For Li6HS2I (C2), the biaxial strain in the (001) plane that gives a strain normal to the plane of -1.5 %, within 0.3 %, is sought here with PBEsol+D3 in SIESTA. Calculations can be carried out only at the following settings: -3, -1.5, +1.5 and +3 %.

A first run at -3 % yields 3.3 %.
It is known that a crystal that is stretched in a plane usually gets thinner across it. With the current value too high, the search moves to -1.5 %, and the run returns 1.6 %.
A straight line through the last two runs reaches the target at about +1.2 %. The nearest available setting is +1.5 %, which gives -1.4 %.
This meets the target of -1.5 % within the tolerance, and no further runs are needed after three runs.